This page follows a search among 9 crystals of four elements for a refractive index of 2.79, within 0.03. Each candidate gets its own PBEsol calculation in the unnamed code.

The table below lists the band gap of each candidate from earlier calculations.

| candidate | structure | band gap (eV) |
|---|---|---|
| BeAg2GeS4 | I-4 | 1.3 |
| AlGaCu2O4 | P2/m | 1.4 |
| MgCdGe2P4 | I-4 | 1.3 |
| LiGaSnS4 | I-4 | 2.2 |
| TaNbIn2O8 | P2 | 3.4 |
| LiAgB2O4 | I-4 | 2.6 |
| Cs4GeSnCl12 | R-3m | 2.3 |
| NaGaSnS4 | I-4 | 2.4 |
| MgTaNbO6 | P-42_1m | 2.4 |

Earlier results for crystals of four elements show that those with a larger band gap mostly have a lower refractive index. We use this to guide the choice.

Our first calculation, for Cs4GeSnCl12, yields 1.73. Since the value is too low, we try BeAg2GeS4, which has a smaller band gap (1.3 eV). It gives 2.80. That makes this crystal the one we want, and we stop here.